## Search among crystals that contain mercury for a crystal with a specified bulk modulus

Among 10 crystals that contain mercury, the aim was to find one with a bulk modulus of 46.53 GPa within 0.80 GPa. The bulk modulus was calculated for one candidate at a time with PET-MAD-S 1.6 in UPET.

For each candidate, the mean nearest-neighbour distance was already available from earlier calculations and is listed here.

| candidate | structure | mean nearest-neighbour distance (Å) |
|---|---|---|
| ZnHg3Te2Se2 | Pm | 2.644 |
| Hg2Sn2Te3Se | C2/m | 2.995 |
| Hg3SeS2 | I-4m2 | 2.594 |
| CdHgTeS | P3m1 | 2.635 |
| LiHg | CsCl type | 2.855 |
| Cd3Hg5S8 | P3m1 | 2.558 |
| Mg3Hg2Te5 | I-4m2 | 2.808 |
| ZnCdHg2S4 | Pm | 2.446 |
| MgZn5Hg2Te8 | P3m1 | 2.687 |
| Mg2Zn2HgSe5 | I-4m2 | 2.520 |

Candidates were selected using the trend found earlier for crystals that contain mercury: a larger mean nearest-neighbour distance mostly came with a lower bulk modulus. A first calculation for Mg2Zn2HgSe5 yielded a bulk modulus of 52.17 GPa. As the last result was too high, the search moved to a larger mean nearest-neighbour distance and took CdHgTeS (2.635 Å), giving 46.20 GPa. This matched the target of 46.53 GPa within the tolerance, so this crystal was the one being looked for.